Matching a required net spin moment per atom across crystals of space group Pmmm

Which of the 9 crystals of space group Pmmm has a net spin moment per atom of 1.296 μB, within 0.060 μB? To answer this, candidates were calculated one after another with r2SCAN in the unnamed plane-wave code. For reference, the previously calculated mean nearest-neighbour distance of each candidate is given in the table.

```
candidate      mean nearest-neighbour distance (Å)
MnAlNiRh                                     2.539
Hf3VN4                                       2.222
Fe2Co3Ni2Pd                                  2.472
Mn2AuPd                                      2.754
Mn2PdPt                                      2.710
MnFeNi3Pd3                                   2.559
CoNiPd4Sn2                                   2.718
Co2Cu2AgAuSn2                                2.653
Fe3CoNi8                                     2.471
```

Among crystals of space group Pmmm, earlier results show that a larger mean nearest-neighbour distance generally goes with a smaller net spin moment per atom. This trend guided the choice of candidates.

We began with Co2Cu2AgAuSn2, for which the net spin moment per atom was calculated to be 0.420 μB.

The result lies below the target. The next candidate, Fe3CoNi8, has a smaller mean nearest-neighbour distance (2.471 Å) and gave 1.391 μB.

Fitting a straight line to the last two results suggests a mean nearest-neighbour distance of roughly 2.489 Å. Fe2Co3Ni2Pd, at 2.472 Å, is the closest of the candidates left and gave 1.622 μB.

Fe2Co3Ni2Pd did not follow the expected trend and moved the result away from the target. Since the mean nearest-neighbour distance evidently does not account for everything, further candidates were calculated. With the result above the target, the search moved to MnFeNi3Pd3, whose mean nearest-neighbour distance is larger at 2.559 Å, and obtained 1.298 μB.

This crystal thus satisfies the target of 1.296 μB and concludes the search.